This search looks for the biaxial strain in the (100) plane that brings the density of NbW2Mo2Si10 (Fmmm) to 7.74 g/cm³ within 0.01 g/cm³. All runs use PET-OMAD-S in UPET. At present, the calculations can be carried out at -0.8, 0, +0.8 and +1.6 % only.

Starting at 0 %, the calculation gives 7.64 g/cm³. The value so far is too low. Because stretching a crystal usually lowers its density, the next run uses −0.8 %, which gives 7.74 g/cm³. With 7.74 g/cm³ at −0.8 %, the target of 7.74 g/cm³ is met after two runs.